Runs with RPBE in SIESTA 5.4.2 are used to find the share of Al replaced by Sn at which Al3Cu2 (P-3m1) has a lattice parameter c of 5.137 Å, to within 0.020 Å. Calculations are available only at the following settings: 0, 5.56, 11.11 and 16.67 %.

The first setting tried is 16.67 %, and the value there is 5.431 Å.

The search proceeds to 5.56 % and obtains 5.150 Å. This follows from the first run, made at the edge of the range, having returned too high a value, which left only one side to explore. This is within the tolerance, and the search ends after two runs.